Crystals of space group Pm with a prescribed band gap

Among 13 crystals of space group Pm, we look for one with a band gap of 1.274 eV, to within 0.200 eV. Candidates are calculated one after another with HSE06 in the unnamed plane-wave code. Before these calculations, the structures were relaxed with PBE. For each candidate, the mean atomic mass is already available:

| candidate | mean atomic mass (u) |
|---|---|
| HfSi5N8 | 30.78 |
| V3Bi3N8 | 63.70 |
| Si5GeN8 | 23.22 |
| Hf5GeN8 | 76.94 |
| Si5PbN8 | 32.83 |
| Mg2SiSnN4 | 31.43 |
| Zr2HfTiO8 | 44.73 |
| GaIn2Te2S2 | 88.38 |
| Zn2CdHgSe4 | 94.96 |
| BaCdSeO | 86.18 |
| Si2Ge3SnN8 | 36.06 |
| Hf3GeSn2N8 | 68.40 |
| CsRbP2H4O8 | 25.77 |

For crystals of space group Pm, earlier results indicate that the band gap is mostly smaller where the mean atomic mass is higher. The choice of candidates follows this trend.

First candidate: Hf5GeN8, with 2.334 eV.

Too high, so a higher mean atomic mass is chosen: GaIn2Te2S2, at 88.38 u. Result: 0.000 eV.

A straight line through the last two results puts the target at a mean atomic mass of about 82.14 u. Of the remaining candidates, BaCdSeO comes nearest (86.18 u). It gives 1.198 eV.

The tolerance is met, and the search ends with this crystal.